At which biaxial strain in the (001) plane does the strain normal to the plane of Mg2Pb (antifluorite) reach 0.911 %, within 0.100 %? We answer this with PBE calculations in VASP. Runs are restricted to -1.5, -0.75, +0.75 and +1.5 %, and no other settings can be requested.

Starting at +0.75 %, the result is -0.601 %.

So far the result is too low. It is known that a crystal that is stretched in a plane usually gets thinner across it, so -0.75 % is the next setting to try. It gives 0.617 %.

The direction was right, the step too short. At -1.5 %, further on, the result is 1.221 %.

Between -1.5 % and -0.75 % there is no further setting, and the target 0.911 % lies between their results. Neither is within the tolerance. The closest result is 0.617 %, from -0.75 %. Interpolating linearly, the target would be met at about -1.12 %.